# Determination of the strain along [001] under uniaxial stress that yields a target volume per atom in FeCuRe2 (Pmm2)

We determine the strain along [001] under uniaxial stress at which the volume per atom of FeCuRe2 (Pmm2) reaches 13.22 Å³ to within 0.01 Å³, using PBE calculations performed with VASP. Runs could be performed exclusively at -3.6, -2.4, -1.2 and 0 %, and no intermediate settings were considered.

A first calculation is made at 0 %, giving 13.38 Å³.

The current value is too high. As stretching a crystal usually gives it more volume, the appropriate next setting is -1.2 %, for which the calculation returned 13.32 Å³.

From a linear estimate through the last two points, the target is expected near -3.2 %. We therefore run at -3.6 %, the closest available setting, and obtain 13.22 Å³.

The result agrees with the target of 13.22 Å³ within the tolerance, which concludes the search.